For TiTaPd2Si4 (Pm), the pressure giving a lattice parameter a of 4.84 Å within 0.01 Å is located with MACE-MPA-0 calculations in MACE 0.3.16. Runs exist for 0, 2.5, 5 and 10 GPa and for no other setting.

We start at 0 GPa, which gives 4.87 Å.

As pressure usually shortens the lattice parameters and the result so far is too high, the search moves to 2.5 GPa, giving 4.84 Å. The result matches the target of 4.84 Å within tolerance, and no further runs are needed.